At which biaxial strain in the (001) plane does the maximum zone-centre phonon frequency without LO shift of SnO2 (rutile) come to 896 cm⁻¹, within 4 cm⁻¹? Calculations with rigid-ion Morse in LAMMPS 22 Jul 2025 answer the question. Runs exist only at the following settings: -1.6, -0.8, 0, +0.8 and +1.6 %.

A first run at -0.8 % returns 876 cm⁻¹. Too low, but one run leaves the direction unknown. We therefore run at -1.6 %, which yields 895 cm⁻¹. This lies within the tolerance, so the search stops.